I looked among 12 crystals that contain gallium for a density of states near the Fermi level of 0.34 states/eV per atom, within 0.03 states/eV per atom. The density of states near the Fermi level was calculated for one candidate after another, with rVV10 in the unnamed plane-wave code.

Values of the mean nearest-neighbour distance from earlier calculations are available for all candidates. They are listed here.

```
candidate,structure,mean nearest-neighbour distance (Å)
Ga2Fe2Te5,P-3m1,2.712
Ga2GeTe2Se2,R-3m,2.737
Ga2CuS4,P-3m1,2.315
Ga2Fe2S5,P-3m1,2.353
Ga2Fe2Se5,P-3m1,2.497
ScGaGe2Te5,P3m1,2.864
CrGa2S4,P-3m1,2.349
Ga2IN,P-6m2,2.467
Ga2Ge2Te5,P-3m1,2.884
Ga2Fe2O5,P-3m1,1.968
GaBSbN,R3m,1.871
Ga3InSbN3,P3m1,2.113
```

For crystals that contain gallium, earlier results indicate that a larger mean nearest-neighbour distance mostly goes with a higher density of states near the Fermi level, and I chose the candidates with this in mind.

For the first candidate, Ga2Fe2S5, the density of states near the Fermi level is 0.84 states/eV per atom.

Too high, so I looked for a smaller mean nearest-neighbour distance and took Ga2Fe2O5 (1.968 Å). The result is 0.33 states/eV per atom.

I therefore take this crystal as the answer to the search, after two runs in total.